Among 8 crystals of space group I-4m2, one with a band gap of 2.68 eV to within 0.10 eV is sought. Each candidate in turn is calculated with r2SCAN in GPAW 26.7.0. The geometries come from an earlier relaxation with PBEsol.

For all candidates, the mean atomic mass is known beforehand. It is listed below.

| candidate | mean atomic mass (u) |
|---|---|
| ZrHfSe4 | 97.60 |
| HfTiO4 | 48.39 |
| Al2GaAs3 | 58.08 |
| Cd3Te2Se | 111.90 |
| ZrGeO4 | 37.98 |
| Al2GaSb2As | 73.69 |
| Al2GaP3 | 36.10 |
| HgTe | 164.09 |

Since earlier results for crystals of space group I-4m2 mostly pair a higher mean atomic mass with a smaller band gap, the candidates are chosen accordingly. The search starts with HgTe, which gives 0.00 eV. Too low a result calls for a lower mean atomic mass. The choice falls on Al2GaSb2As, whose mean atomic mass is 73.69 u, and it gives 0.81 eV. To raise the value, a crystal with a lower mean atomic mass is needed. ZrGeO4, with 37.98 u, gives 3.61 eV. By a linear estimate, a mean atomic mass of about 49.84 u should meet the target. Among the remaining crystals, HfTiO4 lies nearest with 48.39 u. Its result is 2.68 eV. The result agrees with 2.68 eV within the tolerance, which identifies this crystal as the one sought.